For RuAs2 (Pnnm), the biaxial strain in the (001) plane is sought at which the density equals 8.336 g/cm³ within a tolerance of 0.020 g/cm³. The calculations are done with PBEsol in CP2K. A run may be performed at each of the settings -1, 0, +1 and +2 %, but at no other setting.

The search begins at 0 %, where the result is 8.215 g/cm³. The current value is too low. It is known that stretching a crystal usually lowers its density, so the search continues with −1 %, which yields 8.335 g/cm³. The target is thus met within the tolerance, and the search concludes after two runs.